### Strain along [11-20] under uniaxial stress and the density of Tm (hcp)

The target is a density of 9.311 g/cm³ for Tm (hcp), within 0.007 g/cm³. To find the strain along [11-20] under uniaxial stress that gives it, runs with PET-OMat-S in UPET 0.3.1 were made. Only the following settings are available for the runs: -3, -2, -1 and 0 %.

With the first setting, -1 %, the value is 9.259 g/cm³. It is known that stretching a crystal usually lowers its density. As the current value is too low, the next setting is -3 %, and it gives 9.361 g/cm³. Drawing a straight line through the last two results puts the target near -2.0 %, so the next run is at -2 %. It gives 9.310 g/cm³. This lies within the tolerance, and the search ends here.